The aim is to identify, among 10 silicon-doped crystals, one with a substitution energy of 2.29 eV within 0.10 eV, and to this end the candidates are calculated one at a time with PET-OMat-S+D3(BJ) in UPET 0.3.1.

The change in volume per atom of each candidate, known from earlier calculations, is listed in the following table.

| candidate | crystal structure | defect | change in volume (%) |
|---|---|---|---|
| In3SbAsP | Pm | Si-doped, cell of 24 atoms | -0.55 |
| AlGa4P5 | R3m | Si-doped, cell of 30 atoms | 0.96 |
| Sb2TeSeS | R3m | Si-doped, cell of 35 atoms | -1.31 |
| ScZnInO4 | R3m | Si-doped, cell of 28 atoms | -3.71 |
| Ge3N4 | Fd-3m | Si-doped, cell of 28 atoms | -1.57 |
| Ga3AlAs4 | P3m1 | Si-doped, cell of 32 atoms | -0.24 |
| AlBP2 | P3m1 | Si-doped, cell of 36 atoms | 2.43 |
| C | diamond | Si-doped, cell of 54 atoms | 2.90 |
| Sb2S3 | Pnma | Si-doped, cell of 40 atoms | -1.15 |
| Al2InN3 | P3m1 | Si-doped, cell of 36 atoms | -0.76 |

Among silicon-doped crystals, a larger change in volume per atom has mostly gone together with a higher substitution energy in earlier results, which provides a guide for the search. For the first candidate, Si-doped In3SbAsP, the result is 1.22 eV. The result is too low, so a candidate with a larger change in volume per atom is needed, and Si-doped Ga3AlAs4, at -0.24 %, gives 1.04 eV. Against the rule of thumb, Si-doped Ga3AlAs4 takes the value further from the target, so the change in volume per atom evidently does not decide the outcome on its own. The search goes on from here. With the value too low, the next choice is Si-doped AlGa4P5, which has a larger change in volume per atom of 0.96 % and gives 2.27 eV. With this result, the crystal in question is identified as the one that was sought, after three runs in total.